Using PBE in the unnamed code, we calculate the shear modulus of 8 crystals that contain silicon in sequence until one reaches 39 GPa within 3 GPa.

The table lists the volume per atom for every candidate, taken from previous calculations.

| candidate | structure | volume per atom (Å³) |
|---|---|---|
| Si3Ge4Sn | P-43m | 23.7 |
| Pd2SiGe | P4/mmm | 15.1 |
| Mg2SiGeO6 | R3 | 9.6 |
| La2SiGeO7 | Cm | 15.6 |
| Ti3Co2NiSi3 | Amm2 | 13.1 |
| ZrHfSi2O8 | C222 | 11.6 |
| MoSiC2 | P6_3mc | 11.7 |
| LaZnNiSi | Cmmm | 19.1 |

For crystals that contain silicon, a lower shear modulus has mostly been found together with a larger volume per atom, and the selection relies on this. We start with Mg2SiGeO6, which gives 103 GPa. To lower the result, the search moves to a larger volume per atom with LaZnNiSi (19.1 Å³), which gives 38 GPa. This is the crystal sought, and the search ends after two runs.